### Screening crystals of space group P4mm for a target maximum atomic spin moment

To find a crystal among 9 crystals of space group P4mm whose maximum atomic spin moment equals 6.59 μB within 0.20 μB, we calculated the maximum atomic spin moment candidate by candidate using PBE+U in VASP 6.6.1.

The candidates and their volume per atom, taken from earlier calculations, are summarised in the following table.

| candidate | volume per atom (Å³) |
|---|---|
| HfVPb2O6 | 13.9 |
| Gd2Al6CuHg | 19.8 |
| SrEu3Br4F4 | 22.6 |
| NaCo2BiO6 | 12.8 |
| KV2FeO6 | 14.8 |
| NaV2SbO6 | 13.8 |
| Eu2Cu4Si3Ge | 17.5 |
| Ba2Sr3Cr5O15 | 12.1 |
| Gd2Ga7Au | 20.1 |

Earlier results for crystals of space group P4mm show that those with a larger volume per atom mostly also have a larger maximum atomic spin moment, and this trend guided the choice among the candidates.

1. For the first candidate, HfVPb2O6, we obtain a maximum atomic spin moment of 1.02 μB.
2. The value falls short of the target, and we therefore selected SrEu3Br4F4, whose volume per atom of 22.6 Å³ is larger. Its calculation gives 6.74 μB.

The crystal thus meets the target of 6.59 μB within the tolerance and is the one the search was aimed at.